Among 12 crystals that contain titanium, one with a density of 3.97 g/cm³, within 0.10 g/cm³, is sought. Each candidate gets its own r2SCAN+D3(BJ) calculation in the unnamed plane-wave code.

Candidates with their known mean atomic mass:

```
candidate   structure  mean atomic mass (u)
BaSrTi2O6      P4/mmm                 41.67
SrCaZrTiO6        I-4                 36.28
TiReMo2S8        Pmm2                 56.87
Sc4Ti3O12         R-3                 27.13
TiO2         I4_1/amd                 26.62
HfTi2Se6        P-31m                 83.12
TiSeS            P3m1                 52.97
ZrTiS6             Pm                 41.43
ZrTi3Se4S4         Cm                 56.58
Hf2TiSe4S2       C2/m                 87.21
Lu4Ti3O12         R-3                 54.50
Ba2TiSiO6       Fm-3m                 44.66
```

In crystals that contain titanium, mean atomic mass is a useful guide, since earlier results mostly pair a higher mean atomic mass with a higher density. A first calculation for HfTi2Se6 gives 6.00 g/cm³. That is too high, so the next candidate should have a lower mean atomic mass: Lu4Ti3O12, with 54.50 u, which gives 8.27 g/cm³. Against the rule of thumb, Lu4Ti3O12 moved the result away from the target. So the mean atomic mass is not the only factor. Searching on. Since the value is too high, TiO2 is tried next for its lower mean atomic mass of 26.62 u. It gives 3.91 g/cm³. Close enough to 3.97 g/cm³, so this crystal is the one looked for.